**Finding the share of Ge replaced by Sn that gives SiGe3S8 (C2) a chosen lattice parameter b**

The task is to find the share of Ge replaced by Sn that brings the lattice parameter b of SiGe3S8 (C2) to 8.4239 Å, within 0.0200 Å. Each run is a PET-OMat-S calculation in UPET 0.3.1. Only the settings 0, 33.3, 66.7 and 100 % are open to us.

The starting point is 66.7 %. There the value is 8.6502 Å.

We are above the target. To learn the direction, a second run is needed. At 0 % it gives 8.4180 Å.

That result is close enough to the target of 8.4239 Å. The search stops here.